Finding the biaxial strain in the (001) plane that gives In2AsP (P-4m2) the wanted mean nearest-neighbour distance

To find the biaxial strain in the (001) plane that brings the mean nearest-neighbour distance of In2AsP (P-4m2) to 2.6211 Å, within a tolerance of 0.0020 Å, a sequence of PBE calculations was run with Quantum ESPRESSO 7.5. Because runs can be performed only at -3, -1.5, 0, +1.5 and +3 %, the discussion that follows is confined to these settings.

The first run, at 0 %, gives 2.6137 Å.

The result so far was too low, and since stretching a crystal usually moves its atoms apart, the next run used +1.5 %, which gave 2.6261 Å. Although the neighbouring settings 0 % and +1.5 % bracket the target of 2.6211 Å, neither result lies within the tolerance, so no setting meets the requirement. Of the two, +1.5 % comes closest with 2.6261 Å, and linear interpolation places the target at about +0.9 %.